## Candidate films with (0001) faces for a prescribed ionisation energy

We seek a crystal with an ionisation energy of 5.274 eV, within 0.200 eV, among 14 films with (0001) faces. Each candidate is calculated in turn with PBE, using Quantum ESPRESSO. Previous calculations have determined the band gap of all candidates. The table gives these results.

| candidate | crystal structure | film | band gap (eV) |
|---|---|---|---|
| Ge15Sb2N18(0001) | – | 8 Å, Sb at the surface | 0.7 |
| TiC(0001) | P6_3/mmc | 8.6 Å | 0.4 |
| AlN(0001) | – | 15 Å, Al at the surface | 3.2 |
| Lu2O3(0001) | P-3m1 | 5.8 Å | 3.7 |
| MgO(0001) | – | 11 Å, Mg at the surface | 3.3 |
| SiGe(0001) | R-3m | 19.4 Å, H-capped | 0.8 |
| SrCd2P2(0001) | P-3m1 | 14.6 Å | 0.7 |
| Y2O3(0001) | R-3c | 7.6 Å | 2.6 |
| SnO2(0001) | P3_121 | 6.4 Å | 1.4 |
| Na3Sb(0001) | P6_3/mmc | 4.8 Å | 0.6 |
| CaMg2Sb2(0001) | P-3m1 | 15.2 Å | 1.2 |
| Sc2O3(0001) | P-3m1 | 5.5 Å | 3.9 |
| InCu3O2(0001) | R-3m | 6.5 Å | 0.9 |
| LaCl3(0001) | P6_3/m | 4.4 Å | 4.5 |

Earlier work on films with (0001) faces links the band gap to the ionisation energy. Where the band gap is larger, the ionisation energy is mostly higher as well. This guides the selection.

For the first candidate, LaCl3(0001), the ionisation energy is 8.253 eV. The target lies below this value. The next crystal should have a smaller band gap, and CaMg2Sb2(0001), at 1.2 eV, is chosen. Its result is 3.937 eV. A straight line through the last two results puts the target at a band gap of about 2.2 eV. Of the remaining candidates, Y2O3(0001) comes nearest, with 2.6 eV. It gives 3.973 eV. The result is below the target. Moving to a larger band gap leads to Lu2O3(0001), whose band gap is 3.7 eV. The calculation gives 6.615 eV. Fitting a straight line through the last two results points to a band gap of about 3.1 eV. AlN(0001) is the closest candidate left, at 3.2 eV, and gives 5.225 eV. This crystal meets the target of 5.274 eV within the tolerance. Five runs were needed in total.